Using vdW-DF3-opt1 in Quantum ESPRESSO, runs on MoSi2 (P6_222) are made at several values of share of Si replaced by Ge until the density comes to 6.2 g/cm³, within 0.1 g/cm³. Calculations could be carried out only at the following settings: 0, 33.3, 50, 83.3 and 100 %.

The first run, at 83.3 %, gave 8.5 g/cm³. The value exceeds the target, and one run alone does not indicate the direction. A second run at 50 % gave 7.6 g/cm³. The change was in the right direction but insufficient, so the setting was moved further, to 0 %. It gave 6.2 g/cm³. This result falls within the accepted tolerance around the target of 6.2 g/cm³. No further setting was tested.